The question addressed here is at which biaxial strain in the (0001) plane the volume per atom of Mg2PCl (R3m) reaches 25.4 Å³, within 0.1 Å³, and it is answered by PBE calculations in GPAW. Calculations are available only at -2.4, -1.2, 0, +1.2 and +2.4 %, so the answer can be given only in terms of these settings.

Starting at +1.2 %, the first run returns 26.2 Å³. The value obtained so far is too high, and since stretching a crystal usually gives it more volume, the next run was placed at 0 %, which gave 25.9 Å³. A linear estimate based on the last two runs puts the target near -2.0 %. Since the closest setting available is -2.4 %, the run is made there, with a result of 25.4 Å³. This falls within the tolerance around the target of 25.4 Å³, so the search closes after three runs.